This search concerns CrNi3 (R-3m) and its density of states near the Fermi level. The target is 1.529 states/eV per atom, with a tolerance of 0.007 states/eV per atom. The setting to vary is the biaxial strain in the (0001) plane, and the runs use PBE in VASP. Runs can be carried out at -3.6, -2.4, -1.2 and 0 % and at no other settings.

We begin with a run at −2.4 %. This gives 1.439 states/eV per atom.

The result is below the target. A single run gives no direction. So a second run follows at −3.6 %, and it gives 1.395 states/eV per atom.

A straight line through the last two runs reaches the target at about +0.1 %. The nearest available setting is 0 %. It gives 1.530 states/eV per atom.

That meets the target of 1.529 states/eV per atom. No further runs are needed.